Selecting from films that contain nitrogen by electron affinity

This search goes through 13 films that contain nitrogen to find one with an electron affinity of 3.30 eV within 0.08 eV. The calculations use LDA in GPAW, one crystal at a time. The geometries were taken from an earlier relaxation with PBE.

For each candidate, the band gap is already known from previous calculations. The values are:

| candidate | crystal structure | film | band gap (eV) |
|---|---|---|---|
| YSc2InN4(110) | – | 10 Å, In at the surface | 0.368 |
| Ga2In2SbAsN2(11-20) | – | 7 Å, Sb at the surface | 0.205 |
| AlN(110) | zinc blende | 7.8 Å | 2.281 |
| CaCN2(11-20) | R-3m | 9.3 Å | 2.741 |
| Ge2N2O(010) | Cmc2_1 | 11.7 Å | 1.679 |
| ScInN2(001) | – | 9 Å, In at the surface | 0.302 |
| Al5P4N(100) | Imm2 | 7.5 Å | 1.421 |
| GaInN2(010) | Pmc2_1 | 5.9 Å | 0.881 |
| Si2GeN4(010) | P2_1/m | 7.5 Å | 0.892 |
| Si2N2O(010) | Cmc2_1 | 5.5 Å | 2.723 |
| Ga2In2AsPN2(11-20) | – | 7 Å, P at the surface | 0.210 |
| Al3As2N(100) | I-4m2 | 9.4 Å | 0.405 |
| Al2PN(11-20) | R3m | 3.5 Å | 2.737 |

Earlier results for films that contain nitrogen show that those with a larger band gap mostly have a smaller electron affinity. This guides the choice of the next candidate. The first candidate is GaInN2(010), and its electron affinity comes out as 4.64 eV. To bring the value down, we go to a larger band gap. The candidate Si2N2O(010), at 2.723 eV, gives 3.71 eV. The result lies above the target. We therefore move to a larger band gap and calculate CaCN2(11-20) (2.741 eV), which yields 1.90 eV. This is too low, so a crystal with a smaller band gap is next: Al2PN(11-20), whose band gap is 2.737 eV. It gives 3.18 eV. The search ends here without a match. Based on the results so far and the rule that guided the search, the wanted crystal should have a band gap between 2.723 eV and 2.737 eV, but none of the untried candidates falls in that range. The closest result came from Al2PN(11-20), at 3.18 eV.